# The band gap of crystals that contain indium: finding a suitable crystal

Which of 11 crystals that contain indium has a band gap of 3.655 eV, within 0.100 eV? To answer this, we calculate the band gap of one candidate after another with PBEsol in GPAW. All structures entered the calculations in the form obtained from an earlier relaxation with PBE.

We have at our disposal the mean atomic mass of each candidate, listed in the table below.

| candidate | structure | mean atomic mass (u) |
|---|---|---|
| Cs2NaInF6 | Fm-3m | 51.76 |
| Sc2AlInO6 | R3 | 32.77 |
| AlGaIn2O6 | Cm | 42.23 |
| LiInPCl | P-6m2 | 47.05 |
| Ba2TaInO6 | P4/mmm | 66.64 |
| GaInP2 | R3m | 61.62 |
| RbInCuN2 | P-4m2 | 58.37 |
| AlIn2TlSb4 | P-4m2 | 118.51 |
| AlInBiP | R3m | 95.44 |
| In2Fe | Fmmm | 95.16 |
| Sc2InN3 | C2/m | 41.13 |

The choice is guided by a tendency seen in earlier results for crystals that contain indium: a higher mean atomic mass mostly goes with a smaller band gap.

For Sc2InN3, the first candidate, the band gap is found to be 1.133 eV. The result falls short of the target. We therefore turn to Sc2AlInO6, whose mean atomic mass is lower at 32.77 u, and obtain 3.702 eV. The value is within the tolerance of the target, and this crystal is the one sought.